The lattice parameter a should be 7.0991 Å, within 0.1000 Å. Candidates: 14 crystals of space group R3 that contain nickel, calculated in turn with PBE in the unnamed code.

The mean atomic mass is already known for every candidate:

| candidate | mean atomic mass (u) |
|---|---|
| Ni4Si3Ge | 49 |
| HfTiNi2O6 | 44 |
| Al2In7Ni6 | 81 |
| Ti2MnNiO6 | 31 |
| CoNi3O6 | 33 |
| Ni4PtSi3 | 64 |
| Al5In4Ni6 | 63 |
| TiNi4Si3 | 46 |
| Co3NiSi3Ge | 49 |
| NiSbO3 | 46 |
| Ni3SO6 | 30 |
| Al7In2Ni6 | 51 |
| Co3NiO6 | 33 |
| VAlNi2O6 | 29 |

Among crystals of space group R3 that contain nickel, a higher mean atomic mass has mostly gone with a larger lattice parameter a in earlier results. The search uses this to pick candidates.

The first candidate is Ti2MnNiO6. Its lattice parameter a comes out as 5.1236 Å.

Below target. Next is Al5In4Ni6, with a higher mean atomic mass of 63 u: 7.2819 Å.

The result is too high. Moving to a lower mean atomic mass, Ni4Si3Ge at 49 u gives 6.4345 Å.

The result is too low. Moving to a higher mean atomic mass, Al7In2Ni6 at 51 u gives 7.1120 Å.

Al7In2Ni6 meets the target with 7.1120 Å.